At which biaxial strain in the (100) plane does the in-plane stress of ZnCu2GeS4 (Ama2) reach -1.106 GPa, within 0.100 GPa? Calculations with PET-OMat-S in UPET 0.3.1 answer this. Only the settings -1.5, -0.75, +0.75 and +1.5 % are available for calculation.

At -0.75 %, the calculation returns -0.546 GPa. The value so far is too high. Since more stretching needs more tensile stress, the next run moves to -1.5 %, which gives -1.111 GPa. This one is within the tolerance, and the search finishes.